The target was a mean nearest-neighbour distance of 1.66 Å, with a tolerance of 0.04 Å, and the candidates were 11 crystals that contain germanium. Each run used PBE+D3(BJ) in VASP and covered a single candidate.

Before any runs were made, the mean atomic mass of every candidate was available, and the table listed it.

<table>
<tr><th>candidate</th><th>structure</th><th>mean atomic mass (u)</th></tr>
<tr><td>Ge2TeS3</td><td>P3m1</td><td>61.5</td></tr>
<tr><td>GePbBr6</td><td>P312</td><td>94.9</td></tr>
<tr><td>Ge2Se3S</td><td>P3m1</td><td>69.0</td></tr>
<tr><td>GeS2</td><td>CdI2 type</td><td>45.6</td></tr>
<tr><td>ZnIn6GeN8</td><td>P3m1</td><td>58.7</td></tr>
<tr><td>Si4GeC7</td><td>P-6</td><td>22.4</td></tr>
<tr><td>K2GeBr6</td><td>P2_1/c</td><td>70.0</td></tr>
<tr><td>MgZnGe4O10</td><td>Amm2</td><td>33.8</td></tr>
<tr><td>Si2GeSnO8</td><td>P1</td><td>31.3</td></tr>
<tr><td>GaGeTe</td><td>R-3m</td><td>90.0</td></tr>
<tr><td>CdGeN2</td><td>R3m</td><td>53.3</td></tr>
</table>

Earlier data on crystals that contain germanium showed a higher mean atomic mass mostly paired with a larger mean nearest-neighbour distance. The next candidate was chosen with this in mind. For the first candidate, GaGeTe, the calculation gave 2.52 Å. Being too high, the result led to the choice of Si2GeSnO8, a crystal with a lower mean atomic mass of 31.3 u, which yielded 1.69 Å. This crystal met the target within the tolerance, and the search ended after two runs.